## Searching crystals that contain carbon for a target minimum direct gap

Among 8 crystals that contain carbon, we look for a minimum direct gap of 4.61 eV within 0.20 eV. Candidates are run one after another with PW91 in GPAW.

Below, each candidate is listed with its mean nearest-neighbour distance from earlier calculations.

| candidate | mean nearest-neighbour distance (Å) |
|---|---|
| ZrSiC2 (P6_3mc) | 1.9634 |
| Si2CO6 (C222) | 1.4914 |
| HfSiC2 (P6_3mc) | 1.9609 |
| HfSiC2 (P3m1) | 1.9867 |
| SiC (zinc blende) | 1.8988 |
| ZrSiC2 (P3m1) | 1.9904 |
| SiCO4 (F-43m) | 1.4119 |
| Sr2P2CCl2 (C2/m) | 2.3776 |

Among crystals that contain carbon, a larger mean nearest-neighbour distance has mostly gone with a smaller minimum direct gap in earlier results, and the search uses this as a guide. For HfSiC2 (P3m1), the first candidate, the result is 0.96 eV. Too low. Moving to a smaller mean nearest-neighbour distance, we try Si2CO6 (1.4914 Å) and get 6.01 eV. Above target, so we choose a larger mean nearest-neighbour distance. SiC (1.8988 Å) gives 4.55 eV. With this result, the crystal that was looked for is found after three runs.